A target band gap among crystals that contain cadmium

Which of the 11 crystals that contain cadmium has a band gap of 1.826 eV, within 0.070 eV, is found by calculating candidates in turn with PBE in GPAW 26.7.0. The geometries come from an earlier relaxation with PBEsol. The table below gives the known mean atomic mass of each candidate.

<table>
<tr><th>candidate</th><th>structure</th><th>mean atomic mass (u)</th></tr>
<tr><td>CdCu4HgSi2Se8</td><td>Pm</td><td>78.45</td></tr>
<tr><td>Cd3TeSeS</td><td>I4mm</td><td>95.98</td></tr>
<tr><td>ZnCdAsCl</td><td>P-6m2</td><td>72.04</td></tr>
<tr><td>Mg3Zn2CdSe6</td><td>P31m</td><td>65.83</td></tr>
<tr><td>MgCd</td><td>Pmma</td><td>68.36</td></tr>
<tr><td>MgCd5S6</td><td>P3m1</td><td>64.89</td></tr>
<tr><td>MgZn6CdO8</td><td>Cm</td><td>41.06</td></tr>
<tr><td>CdMoSiO6</td><td>P312</td><td>36.94</td></tr>
<tr><td>CaZnCd2F8</td><td>Immm</td><td>40.19</td></tr>
<tr><td>CdNiTe2</td><td>Cm</td><td>106.58</td></tr>
<tr><td>MnIn2CdCl6</td><td>R3</td><td>60.97</td></tr>
</table>

The choice is guided by earlier results for crystals that contain cadmium: in these, a higher mean atomic mass mostly comes with a smaller band gap.

1. First candidate: Cd3TeSeS, with 0.000 eV.
2. Since the value is below the target, we move to a lower mean atomic mass and take MnIn2CdCl6, whose mean atomic mass is 60.97 u. The result is 1.819 eV.

This is the crystal that was looked for. The search took two runs.